Selecting from crystals that contain tellurium by transverse speed of sound

This search goes through 10 crystals that contain tellurium to find a transverse speed of sound of 1.8 km/s, within 0.1 km/s. One candidate is calculated at a time, using optB88-vdW in SIESTA.

Earlier calculations give the volume per atom for each candidate, as listed below.

| candidate | structure | volume per atom (Å³) |
|---|---|---|
| Mg5TeSe2S2 | I-4m2 | 26.852 |
| HgTe | P3_121 | 31.564 |
| Sc4GeTe7 | P-3m1 | 29.929 |
| CdTe | zinc blende | 36.126 |
| HgTe | NiAs type | 29.350 |
| HfTe2 | Pa-3 | 30.079 |
| HgTe | wurtzite | 36.579 |
| CdTe | wurtzite | 36.459 |
| ZnTe | R3m | 29.081 |
| TaTe4 | P4/mcc | 31.226 |

Among crystals that contain tellurium, a larger volume per atom mostly goes with a lower transverse speed of sound, according to earlier results. The search uses this as a guide.

The first calculation, for ZnTe, gives 2.0 km/s. The result is above the target. A crystal with a larger volume per atom is next, TaTe4 at 31.226 Å³, and it gives 1.8 km/s. That matches the target of 1.8 km/s, so this is the crystal sought. The search stops here.